This search looks for the strain along [0001] under uniaxial stress that gives MoS2 (R3m) a density of 5.11 g/cm³, within 0.01 g/cm³. All runs use PBE+D3(BJ) in VASP 6.6.1. The choice is limited to -1, 0, +1 and +2 %. Runs at other settings are not possible.

First setting +2 %. The value comes out as 5.07 g/cm³. The result is too low. From physics, stretching a crystal usually lowers its density. That points to +1 % as the next setting. +1 % gives 5.11 g/cm³. The target was 5.11 g/cm³. This result is within the tolerance. No further runs are needed.